At which biaxial strain in the (0001) plane does the density of VAsCl (P3m1) reach 4.893 g/cm³, within 0.010 g/cm³? I answer this with PBE+D3(BJ) calculations in VASP 6.6.1. For this exercise, runs are possible at -2, -1, 0, +1 and +2 % only.

Starting at +1 %, I obtain 4.932 g/cm³.

The value so far is too high. Since stretching a crystal usually lowers its density, I know which side to search on, and I try +2 % next. It gives 4.900 g/cm³. This meets the target of 4.893 g/cm³ within the tolerance, and the search stops.